### Looking through crystals that contain oxygen for a given band gap

We have 11 crystals that contain oxygen and want one whose band gap is 7.23 eV, plus or minus 0.10 eV. One candidate at a time, we calculate it with HSE06 in Quantum ESPRESSO 7.5. Just so it's clear, the relaxation of the structures was done earlier, with PBE.

For each candidate the mean atomic mass is already available, as listed below.

```
candidate,mean atomic mass (u)
Cs2Na2SiO4 (P-1),45
Cs2Li2SiO4 (P-1),41
HfTiO4 (Cmmm),48
SrHfO3 (cubic perovskite),63
YScO3 (P3m1),36
YAlO3 (R32),33
BaTiO3 (cubic perovskite),47
MgH4Cl2O2 (C2/m),15
BeO (wurtzite),13
SiO2 (rutile),20
BaZrO3 (cubic perovskite),55
```

We can lean on what is known for crystals that contain oxygen. There, those with a higher mean atomic mass have mostly shown a smaller band gap, and this guides the choice.

We start with BaTiO3, and its band gap comes out at 3.14 eV.

We're under the target, so the next candidate should have a lower mean atomic mass. BeO has 13 u, and it comes out at 9.35 eV.

A linear estimate from the last two results points to a mean atomic mass of roughly 25 u. So we take SiO2, whose mean atomic mass is 20 u, and get 7.19 eV.

So this crystal is the match, and the search ends after three runs.